# A search over the biaxial strain in the (111) plane for a target volume per atom of ZnO (zinc blende)

The target is a volume per atom of 12.384 Å³ for ZnO (zinc blende), with a tolerance of 0.030 Å³. The setting to be varied is the biaxial strain in the (111) plane. All runs use PET-OMAD-S in UPET. Calculations are available only at the following settings: 0, +1.5, +3 and +4.5 %.

We begin at 0 %. The result is 11.793 Å³. So far the result is too low. It is known that stretching a crystal usually gives it more volume. The search therefore moves to +3 %. The value there is 12.180 Å³.

Drawing a straight line through the last two points, we expect the target near +4.6 %. The run at +4.5 %, the nearest setting, gives 12.374 Å³. At +4.5 %, the result of 12.374 Å³ is acceptable. The search is complete.